Finding the biaxial strain in the (0001) plane that gives ScTaC2 (R-3m) the wanted volume per atom

Calculations with the unnamed plane-wave code at the r2SCAN level are employed to determine the biaxial strain in the (0001) plane at which the volume per atom of ScTaC2 (R-3m) equals 11.970 Å³ within 0.020 Å³. Calculations are available only at -0.8, 0, +0.8 and +1.6 %, so the answer has to be drawn from these settings.

Starting at 0 %, one obtains 11.695 Å³. The result so far was too low, and since stretching a crystal usually gives it more volume, the next run used +1.6 %, which gave 11.977 Å³. As this result falls within the tolerance around the target of 11.970 Å³, the search stopped at this point. Interpolated between the runs, the setting for a value of precisely 11.970 Å³ is about +1.560 %.